For Cd2AsCl (P3m1), the biaxial strain in the (0001) plane giving a volume per atom of 31.8 Å³ (within 0.1 Å³) is determined by PET-OMat-S calculations in UPET. The available settings are limited to -1, 0, +1 and +2 %.

A first run at 0 % gives 31.2 Å³.

The result so far is too low. The search continues on the side indicated by the fact that stretching a crystal usually gives it more volume, with +2 % giving 31.8 Å³.

This satisfies the target within tolerance, and the search ends.